To find which of 13 crystals of space group P3m1 reaches an elastic constant C11 of 66.6 GPa within 8.0 GPa, the candidates are calculated one by one with PBEsol in GPAW. Listed in the following table is the mean nearest-neighbour distance of each candidate, as obtained in earlier calculations.

| candidate | mean nearest-neighbour distance (Å) |
|---|---|
| CdSn2Se2S | 2.852 |
| Si3PbC4 | 1.917 |
| Mg4TeSe3 | 2.595 |
| Al4As3P | 2.425 |
| ScInO3 | 2.111 |
| Zn2HgTe2S | 2.554 |
| Zn2TeS | 2.399 |
| Zn4TeS3 | 2.352 |
| ZnHgSe2 | 2.500 |
| ZnHgSeS | 2.455 |
| Zn3CdS4 | 2.341 |
| Zn2SeS | 2.363 |
| ZnCd2Te3 | 2.712 |

For crystals of space group P3m1, earlier results indicate that a larger mean nearest-neighbour distance usually comes with a lower elastic constant C11. The search uses this as a guide.

For Zn4TeS3, the first candidate, the elastic constant C11 comes out as 111.8 GPa.

To bring the value down, the next candidate is ZnHgSeS, whose mean nearest-neighbour distance is larger at 2.455 Å. The result is 79.2 GPa.

According to a linear estimate from the last two results, the target lies at a mean nearest-neighbour distance of about 2.495 Å. Among those left, ZnHgSe2 is nearest (2.500 Å) and gives 77.4 GPa.

With the value too high, Zn2HgTe2S follows, having a larger mean nearest-neighbour distance of 2.554 Å. It gives 75.5 GPa.

Since the value is too high, a crystal with a larger mean nearest-neighbour distance is chosen next. This is Mg4TeSe3, with 2.595 Å, and it gives 64.1 GPa.

With this result inside the tolerance, the search among crystals ends after five runs.